### Tuning the mean nearest-neighbour distance of YAs (rock salt) through the thickness of a film with (001) faces

In this example we search for a value of the thickness of a film with (001) faces. At that value, the mean nearest-neighbour distance of YAs (rock salt) should be 2.8723 Å, give or take 0.0001 Å. We use MACE-MPA-0 in MACE 0.3.16 for every run. Keep in mind that only a few settings are available. They are 8.7, 11.7, 14.6 and 17.5 Å.

Let us start with 17.5 Å. The result is 2.8816 Å. The first run sat at one end of the range of settings, and its result came out too high. That leaves settings on one side only. The next run, at 11.7 Å, gives 2.8727 Å. We moved in the right direction, but not far enough. The next run is further on, at 8.7 Å. It gives 2.8724 Å. That is what we wanted. The target of 2.8723 Å is reached within the tolerance, and the search ends after three runs.

The next table repeats each run from the steps above. The rows follow the order of the runs.

```
thickness (Å),mean nearest-neighbour distance (Å)
17.5,2.8816
11.7,2.8727
8.7,2.8724
```